**Matching a wanted volume per atom among crystals that contain barium**

Our goal is a crystal with a volume per atom of 55.7 Å³, within 0.7 Å³, among 12 crystals that contain barium. With r2SCAN in GPAW 26.7.0, we calculate one candidate at a time until we find one. We can use the mean atomic mass, which is already known for all candidates, and which the table below lists.

| candidate | mean atomic mass (u) |
|---|---|
| BaPd2As2 (I4/mmm) | 100 |
| BaSi (Cmcm) | 83 |
| Ba2PbO4 (Pbam) | 78 |
| KBaI3 (P4/mbm) | 111 |
| BaLiSb (P-6m2) | 89 |
| BaSr2Zr3O9 (P4/mmm) | 49 |
| Ba2NF (R-3m) | 77 |
| Ba3Al3Si2Ge (R32) | 69 |
| Ba3WS6 (Fm-3m) | 79 |
| Ba2Ag2CS (P-6m2) | 89 |
| BaSrZrHfO6 (P4mm) | 59 |
| Ba3GeO (Pm-3m) | 100 |

We can guide the search with a trend seen in earlier results for crystals that contain barium: where the mean atomic mass is higher, the volume per atom is mostly larger as well. We begin the search with BaSr2Zr3O9, obtaining a volume per atom of 14.4 Å³. Since we are below the target, the next candidate should have a higher mean atomic mass. We choose KBaI3, whose mean atomic mass is 111 u, and get 55.3 Å³. This is the crystal we wanted, found after two runs.